At what pressure does TiC (rock salt) reach a volume per atom of 10.59 Å³, within 0.02 Å³? I worked it out with MEAM calculations in LAMMPS. I can only run the calculations at 0, 2.5, 5 and 10 GPa, so the answer has to come from one of those settings.

At 0 GPa the first calculation gives 10.79 Å³. So far the value is too high. We know that pressure lowers the volume per atom, so the next setting I tried was 2.5 GPa. It gave 10.69 Å³. From a linear estimate on the last two runs, the target should be at about 5.0 GPa. I went with 5 GPa, the nearest option, and it gives 10.58 Å³. That falls inside the tolerance, and the search took three runs in total.

I've put every run from above into the table below, in chronological order.

```
pressure (GPa)  volume per atom (Å³)
0                              10.79
2.5                            10.69
5                              10.58
```